The aim here is to find the biaxial strain in the (010) plane at which the mean nearest-neighbour distance of NbWSi4 (Amm2) reaches 2.6199 Å, within 0.0020 Å. This is done with calculations using r2SCAN in VASP. It should be kept in mind that runs are possible only at -1.2, 0, +1.2 and +2.4 %.

The first run, at 0 %, gives 2.5917 Å. At this stage the value is too low. Since stretching a crystal usually moves its atoms apart, the search moved to +1.2 %, and the calculation there gave 2.6064 Å. A straight line through the last two runs reaches the target at about +2.3 %. The nearest setting available is +2.4 %, which gives 2.6202 Å. Since this lies within the tolerance, no further runs are needed.